The target is a surface energy of 1.43 J/m² for IrRuSiGe (P4mm), within 0.01 J/m². We calculate with PBEsol in VASP to locate the thickness of a film with (110) faces that gives it. Runs are available at 4.1, 6.2, 8.2 and 10.3 Å and at no other setting.

The first run, at 10.3 Å, gives 1.40 J/m². With the first run at an end setting already too low, the search continues in the one direction left open. It tries 6.2 Å and obtains 1.52 J/m². Since the results at 6.2 Å and 10.3 Å bracket the target, the next run uses 8.2 Å, which lies between them, and yields 1.43 J/m². This falls inside the tolerance, and no further run is needed.